The aim is to find, among 11 crystals that contain magnesium, one with a band gap of 3.528 eV within 0.090 eV. Candidates are calculated one after the other with GLLB-SC in GPAW 26.7.0. The geometries were taken from an earlier relaxation with r2SCAN.

For all candidates, the mean atomic mass is known in advance:

| candidate | mean atomic mass (u) |
|---|---|
| Mg2SiGeP4 (I-4) | 34.2 |
| SrMgTe2 (R-3m) | 91.8 |
| Mg2Zn2Te3Se (Fmm2) | 80.1 |
| MgCdSeS (Pmm2) | 61.9 |
| Mg2ZnHgTe3S (Pmm2) | 91.2 |
| MgZnCd4Te6 (Cm) | 108.7 |
| Mg3Zn3Cd2Se8 (Cmm2) | 70.4 |
| MgZnCdHgTe4 (Aem2) | 114.1 |
| MgCdS2 (R3m) | 50.2 |
| Mg5Se4S (Immm) | 46.9 |
| MgZn2Se3 (P3m1) | 65.3 |

The choice is guided by earlier results for crystals that contain magnesium, in which a higher mean atomic mass mostly coincides with a smaller band gap. The first candidate is Mg2ZnHgTe3S, with a band gap of 1.375 eV. The result falls short of the target. The next candidate therefore has a lower mean atomic mass: Mg5Se4S (46.9 u), which gives 3.970 eV. A linear estimate from the last two results places the target near a mean atomic mass of 54.4 u. The closest remaining candidate is MgCdS2, at 50.2 u, with 3.577 eV. The crystal matches the target value 3.528 eV within the tolerance, which ends the search.